Which of 11 crystals of two elements has a volume per atom of 22.76 Å³, within 0.80 Å³? To answer this, the volume per atom of one candidate after another is calculated with rev-vdW-DF2 in Quantum ESPRESSO. The mean atomic mass is already known for each candidate and is listed in the following table.

\begin{tabular}{lrr}
\hline
candidate & structure & mean atomic mass (u) \\
\hline
ZrSe2 & CdI2 type & 83.1 \\
WN & WC type & 98.9 \\
ZrSe2 & fluorite & 83.1 \\
HgBr & I4/mmm & 140.2 \\
CdO & rock salt & 64.2 \\
WS2 & Pa-3 & 82.7 \\
SnTe & rock salt & 123.2 \\
PbTe & Cmcm & 167.4 \\
SiH & P-3m1 & 14.5 \\
Si3H & P-3m1 & 21.3 \\
CuTe & Pmmn & 95.6 \\
\hline
\end{tabular}

Previous work on crystals of two elements indicates that a higher mean atomic mass usually accompanies a larger volume per atom. This relation helps decide which candidate to try next.

For CdO, the first candidate, the result is 13.34 Å³.

As the result falls short of the target, we turn to a crystal with a higher mean atomic mass, namely SnTe (123.2 u), which yields 32.49 Å³.

A straight line through the last two results puts the target at a mean atomic mass of about 93.2 u. Of the crystals left, CuTe comes nearest (95.6 u), and it gives 22.54 Å³.

CuTe meets the target of 22.76 Å³ with 22.54 Å³, after three runs.